# Locating a target minimum direct gap among crystals of space group Cm

Which of the 10 crystals of space group Cm reaches a minimum direct gap of 2.6 eV, within 0.1 eV? To answer this, LAK calculations in VASP 6.6.1 are run for one candidate at a time. Relaxation of the crystal structures had been done beforehand with PBEsol.

For every candidate, the known mean atomic mass is given in the following table.

| candidate | mean atomic mass (u) |
|---|---|
| Zn3PbTe2Se2 | 102.1 |
| Cs2IBrO6 | 56.9 |
| Al2SiGeO7 | 24.2 |
| Mg3CdTe4 | 87.0 |
| In3AsP2 | 80.2 |
| Rb2IBrO6 | 47.4 |
| K2IBrO6 | 38.1 |
| K4AgAuSbP | 76.7 |
| Na2IBrO6 | 34.9 |
| Si5GeSn2 | 56.3 |

Guiding the choice is a trend seen in earlier results for crystals of space group Cm, where a higher mean atomic mass mostly goes with a smaller minimum direct gap.

Starting with Al2SiGeO7, the calculation gives 4.7 eV. This is too high, so a crystal with a higher mean atomic mass is next: Cs2IBrO6, with 56.9 u. It gives 3.6 eV. A straight line through the last two results puts the target at a mean atomic mass of about 86.6 u. Of those left, Mg3CdTe4 comes nearest (87.0 u), and it gives 2.6 eV. With this result, the crystal sought has been found.